# Which biaxial strain in the (110) plane gives Ru2Bi2O7 (Fd-3m) the volume per atom we want?

The task is to find the biaxial strain in the (110) plane at which Ru2Bi2O7 (Fd-3m) has a volume per atom of 11.78 Å³, within 0.01 Å³, using LDA calculations in GPAW. Runs are possible at -1.5, -1, -0.5 and 0 %, and at no other settings.

At 0 %, the starting point, the result is 11.83 Å³. It is well established that stretching a crystal usually gives it more volume. Given that the current value is too high, -0.5 % is the natural next choice, and it yields 11.76 Å³. The search ends without a match. The settings -0.5 % and 0 % are neighbours, and the target of 11.78 Å³ lies between their results, yet neither comes within the tolerance. The closer of the two is -0.5 %, with 11.76 Å³, and a straight line between the two results reaches the target at about -0.36 %.